Finding a wanted mean nearest-neighbour distance among crystals that contain zirconium

Among 11 crystals that contain zirconium, one with a mean nearest-neighbour distance of 2.80 Å is sought. The tolerance is 0.04 Å. Candidates are calculated one after the other with CHGNet 0.3.0 in the chgnet package.

Known values of the mean atomic mass for the candidates are these.

| candidate | structure | mean atomic mass (u) |
|---|---|---|
| Zr2Si | I4/mcm | 70 |
| Sr2ZrSnO6 | Amm2 | 48 |
| Ba2ZrSnO6 | P4/mmm | 58 |
| ZrTi2MoN4 | R3m | 42 |
| ZrTi2O6 | C2 | 31 |
| ZrHfMo4 | F-43m | 109 |
| ZrTiO4 | Pc | 34 |
| ZrSnPb2O6 | P4/mmm | 72 |
| ZrGeO4 | Pmn2_1 | 38 |
| ZrAu2 | I4/mmm | 162 |
| ZrSi2 | Fddd | 49 |

The candidates are crystals that contain zirconium. For such crystals that contain zirconium, earlier results link a higher mean atomic mass with a larger mean nearest-neighbour distance in most cases. The choice relies on this link. A first calculation for ZrAu2 gives 2.91 Å. That is too high. The next candidate has a lower mean atomic mass. It is ZrHfMo4, with a mean atomic mass of 109 u. It gives 2.83 Å. This crystal is the one sought. The search ends.